### Data on AlN (wurtzite): biaxial strain in the (10-10) plane and the resulting maximum zone-centre phonon frequency without LO shift

The maximum zone-centre phonon frequency without LO shift of AlN (wurtzite) is to be brought to 756.79 cm⁻¹, within 2.00 cm⁻¹, by adjusting the biaxial strain in the (10-10) plane. Each setting is calculated with r2SCAN using VASP 6.6.1. Calculations are available only at the following settings: -3.6, -2.4, -1.2 and 0 %.

The first run, at 0 %, gives 742.47 cm⁻¹. With the first value too low at an end of the available range, all remaining settings lie on one side of it. Next comes -2.4 %, at which the result is 772.42 cm⁻¹.

A linear estimate based on the last two runs gives about -1.1 %. Taking the nearest available setting, -1.2 %, the result is 757.94 cm⁻¹. That is close enough to 756.79 cm⁻¹, and no further runs are made. In total three runs were needed.